## Finding the share of Hf replaced by Nb at which ZrHfCN (P3m1) reaches a given volume per atom

I looked for the share of Hf replaced by Nb at which the volume per atom of ZrHfCN (P3m1) comes to 11.70 Å³, within 0.04 Å³, using PBE in the unnamed plane-wave code. Runs are possible only at 0, 33.3, 66.7 and 100 %.

I started at 0 %, which gives 12.42 Å³.

With the first run at the limit of the range giving a value that was too high, every remaining setting lies on one side of it. Next in line was 66.7 %, which gave 11.96 Å³.

The last step went the right way but not far enough, so the next run is at 100 %, further on. It gives 11.71 Å³.

That is within the tolerance of the target, so the search ends here.